# Finding a crystal with a given minimum direct gap among crystals of space group Amm2

The task: among 12 crystals of space group Amm2, find one with a minimum direct gap of 0.77 eV, give or take 0.10 eV. Each candidate is calculated separately with PBEsol, using GPAW 26.7.0.

Earlier calculations give the mean nearest-neighbour distance for each candidate, as listed here.

| candidate | mean nearest-neighbour distance (Å) |
|---|---|
| Zn3CdS4 | 2.3331 |
| TiGeO3 | 1.8585 |
| K2PtI3Br | 2.7849 |
| KZr2AlO6 | 1.9624 |
| Al2In2SbP3 | 2.4626 |
| KLaZr2O6 | 2.1771 |
| HfGeO3 | 1.9590 |
| Cs2SnPbBr5Cl | 3.0681 |
| ZrGeO3 | 1.9460 |
| TaPb2PO6 | 1.9253 |
| TiSnPb2O6 | 2.0416 |
| Al3InP4 | 2.3864 |

For crystals of space group Amm2, earlier results show the mean nearest-neighbour distance and the minimum direct gap mostly moving in opposite directions, so a larger mean nearest-neighbour distance suggests a smaller minimum direct gap. That guides our choice.

Starting with ZrGeO3, we get 2.94 eV. Too high a result points to a larger mean nearest-neighbour distance, and K2PtI3Br, at 2.7849 Å, is calculated next, yielding 1.07 eV. Since the result exceeds the target, the next candidate has a larger mean nearest-neighbour distance. This is Cs2SnPbBr5Cl (3.0681 Å), which gives 0.75 eV. The result is close enough, so the search can stop here with this crystal.